The aim of this search is the thickness of a film with (11-20) faces that brings the ionisation energy of Ga2SbAs (P3m1) to 5.174 eV within 0.030 eV. All runs use r2SCAN in GPAW 26.7.0. Runs are possible only at 4.2, 6.3, 8.4 and 10.6 Å, so the answer has to come from these settings.

At 10.6 Å I get 5.033 eV. First run: extreme setting, value too low. Remaining settings lie on one side. Run at 6.3 Å gives 5.266 eV.

The runs at 6.3 Å and 10.6 Å lie on either side of the target. At 8.4 Å, between the two, I get 5.189 eV. Since this is within the tolerance, no further runs were needed.

The runs described in this report are summarised below in the order they were made.

| thickness (Å) | ionisation energy (eV) |
|---|---|
| 10.6 | 5.033 |
| 6.3 | 5.266 |
| 8.4 | 5.189 |